So here's the problem: of 11 crystals that contain gallium, which one has a longitudinal speed of sound of 3.22 km/s, to within 0.10 km/s? We'll compute the longitudinal speed of sound one candidate at a time, with r2SCAN in the unnamed code.

Earlier calculations give us the volume per atom for each candidate. They are collected here:

<table>
<tr><th>candidate</th><th>structure</th><th>volume per atom (Å³)</th></tr>
<tr><td>GaInSbP</td><td>R3m</td><td>27.44</td></tr>
<tr><td>ThGa</td><td>Cmcm</td><td>25.73</td></tr>
<tr><td>LaYGa2O6</td><td>P4/mmm</td><td>11.29</td></tr>
<tr><td>Ga2Ru</td><td>Fddd</td><td>14.00</td></tr>
<tr><td>AlGaBAs3</td><td>P3m1</td><td>19.80</td></tr>
<tr><td>ScGaSiGeO7</td><td>P1</td><td>11.26</td></tr>
<tr><td>Ga4In2As3P3</td><td>P1</td><td>23.20</td></tr>
<tr><td>Al3GaIn2Sb6</td><td>P3m1</td><td>31.20</td></tr>
<tr><td>Ga3AlN4</td><td>R-3m</td><td>9.09</td></tr>
<tr><td>AlGa2Cd3Bi3Te3</td><td>Cm</td><td>33.60</td></tr>
<tr><td>Al5Ga3As4P4</td><td>Cm</td><td>22.14</td></tr>
</table>

For crystals that contain gallium, the volume per atom and the longitudinal speed of sound have mostly moved in opposite directions in earlier results: a larger volume per atom, a lower longitudinal speed of sound. That tells us where to look next. The first candidate is Ga2Ru, which gives 5.74 km/s. We're over the target, so the next candidate should have a larger volume per atom. GaInSbP has 27.44 Å³, and it comes out at 4.54 km/s. Too high. We go to a larger volume per atom and take AlGa2Cd3Bi3Te3, whose volume per atom is 33.60 Å³. That gives 3.27 km/s. Since the result is within the tolerance of the target value, this is the crystal we wanted.